The question is at which biaxial strain in the (11-20) plane the minimum direct gap of MgZn2CdO4 (P3m1) equals 0.516 eV, to within 0.005 eV. It is answered by PBE calculations carried out in Quantum ESPRESSO. Runs are available only at the following settings: 0, +0.75, +1.5 and +2.25 %.

Starting at 0 %, the result is 0.545 eV. First run: boundary setting, value too high. Consequently only one direction is open. The next run, with +0.75 %, returns 0.515 eV. The search is terminated: the tolerance is satisfied after two runs.